Strain along [0001] under uniaxial stress needed for a given minimum direct gap in Si3Ge3N8 (P-6)

Si3Ge3N8 (P-6): the strain along [0001] under uniaxial stress that gives a minimum direct gap of 4.081 eV within 0.009 eV is sought. Each run uses LAK in VASP 6.6.1. Before this step, each structure was relaxed with PBEsol. Runs are possible only at 0, +1, +2 and +3 %.

First run at +3 % gives 4.013 eV.

Run one sat at the edge of the available settings and came out too low. With one side left to search, +2 % is next. Result: 4.085 eV.

This result is close enough to 4.081 eV, and the search ends.

Interpolated setting for exactly 4.081 eV: about +2.06 %.